**Target density among crystals that contain titanium**

Among 10 crystals that contain titanium, a crystal with a density of 17.72 g/cm³, within 0.30 g/cm³, is sought. Each candidate is calculated in turn with PET-OMAD-S using UPET 0.3.1. The candidates and their known mean atomic mass are as follows.

<table>
<tr><th>candidate</th><th>structure</th><th>mean atomic mass (u)</th></tr>
<tr><td>TiMn2</td><td>P6_3/mmc</td><td>53</td></tr>
<tr><td>LiTiO2</td><td>R-3m</td><td>22</td></tr>
<tr><td>Ba2HfTiO6</td><td>Fm-3m</td><td>60</td></tr>
<tr><td>TiPt3</td><td>Cu3Au type</td><td>158</td></tr>
<tr><td>Ti7NbN8</td><td>C2/m</td><td>34</td></tr>
<tr><td>TiCuIrW</td><td>P4mm</td><td>122</td></tr>
<tr><td>ZrTiW2C4</td><td>C2/m</td><td>69</td></tr>
<tr><td>Hf2TiN3</td><td>P2/m</td><td>74</td></tr>
<tr><td>ZrHfTi2MoN5</td><td>Cm</td><td>53</td></tr>
<tr><td>HfTiSi4</td><td>Amm2</td><td>56</td></tr>
</table>

As a guide, earlier data on crystals that contain titanium show that the density is mostly higher for those whose mean atomic mass is higher. First, ZrHfTi2MoN5 is calculated. Its density is 8.48 g/cm³. Too low. Moving to a higher mean atomic mass, the next candidate is TiCuIrW (122 u), with a result of 14.18 g/cm³. With the result too low, the search turns to a higher mean atomic mass. TiPt3, with 158 u, gives 17.76 g/cm³. The result agrees with the target of 17.72 g/cm³ within the tolerance. The search ends with this crystal.